Among 10 crystals of space group R3, we look for one with a band gap of 1.4 eV, within 0.1 eV, calculating each candidate separately with LDA in FLEUR. These calculations start from structures that had already been relaxed with PBEsol. Each candidate is listed here with its mean atomic mass, which needs no new calculation.

| candidate | mean atomic mass (u) |
|---|---|
| Zr3Hf3C2N2 | 86.12 |
| Na2BiSbO6 | 47.27 |
| AlBi3O6 | 74.99 |
| Li2TaNbO6 | 38.37 |
| Na5Li3HfO6 | 27.35 |
| MgTiSb2S6 | 50.81 |
| Zn2GeSnO6 | 41.81 |
| MnCo3Si3Pb | 65.40 |
| Na2NbBiO6 | 44.39 |
| ZnSnBi2O6 | 69.80 |

The choice here is guided by earlier results for crystals of space group R3: a higher mean atomic mass mostly comes with a smaller band gap.

For Na2BiSbO6, the first candidate, the calculated band gap is 0.7 eV. Since the value is too low, we turn to Li2TaNbO6, with a lower mean atomic mass of 38.37 u. The result is 3.5 eV. A linear estimate from the last two results places the target near a mean atomic mass of 45.05 u. The closest remaining candidate is Na2NbBiO6 (44.39 u), which yields 1.2 eV. Next comes Zn2GeSnO6, whose mean atomic mass of 41.81 u is closest to the linear estimate of 43.87 u. Its result is 1.4 eV. With this result, the search has found its crystal after four runs.